At which biaxial strain in the (0001) plane does the volume per atom of TaV4WC6 (P-6) come to 9.928 Å³, within 0.020 Å³? Calculations with PBEsol in VASP are used to answer this. Calculations are available only at the following settings: -1.6, -0.8, 0, +0.8 and +1.6 %.

The first run, at 0 %, gives 9.677 Å³. The next run uses +1.6 % and gives 9.921 Å³. This choice follows from the value so far being too low, since stretching a crystal usually gives it more volume. As this falls within the tolerance, the search is complete.